In this example, the pressure is sought at which the lattice parameter c of GaCuAg5Sn (Pmm2) reaches 5.015 Å, within 0.007 Å. The question is answered by calculations with PET-OMat-S in UPET. Calculations can be run only at the following settings: 0, 2.5, 5 and 7.5 GPa.

The search is started at 0 GPa, where 5.058 Å is obtained.

So far the result is too high. It is known that pressure usually shortens the lattice parameters. Accordingly, 5 GPa is tried next, and 4.965 Å is obtained.

If a straight line is drawn through the last two results, the target is reached at about 2.3 GPa. The run is made at the nearest available setting, 2.5 GPa, and gives 5.011 Å.

The target is therefore met within the tolerance, and the search ends here after three runs.